## Searching films that contain niobium for a target surface energy

We have 10 films that contain niobium and want one whose surface energy is 4.28 J/m², give or take 0.08 J/m². We calculate the surface energy for one candidate after another with PBE in VASP 6.6.1.

Earlier calculations tell us the mean nearest-neighbour distance of all the candidates. Let us write them down.

| candidate | crystal structure | film | mean nearest-neighbour distance (Å) |
|---|---|---|---|
| NbVO4(100) | Imm2 | 8.0 Å | 1.8538 |
| Ti2NbN3(010) | Immm | 8.6 Å | 2.0882 |
| TaNbO5(100) | Pmn2_1 | 9.6 Å | 1.8802 |
| NbP(110) | I4_1md | 3.5 Å | 2.4619 |
| NbVN2(11-20) | P-6m2 | 4.3 Å | 2.0077 |
| HfNbC2(110) | P4/mmm | 6.9 Å | 2.2218 |
| TaNbP2(100) | Imm2 | 6.6 Å | 2.4818 |
| NbW2(001) | I4/mmm | 9.7 Å | 2.6997 |
| Li2TaNbO6(11-20) | R-3 | 7.8 Å | 1.9090 |
| TaNbC2(10-10) | R-3m | 3.7 Å | 2.1032 |

Earlier results for films that contain niobium show that those with a larger mean nearest-neighbour distance mostly have a higher surface energy. We use that to pick which candidate to try.

We start with TaNbP2(100), and its surface energy comes out at 2.39 J/m².

Since we're below the target, we try NbW2(001), with its larger mean nearest-neighbour distance of 2.6997 Å. It gives 4.33 J/m².

That matches what we want, so this crystal is our answer.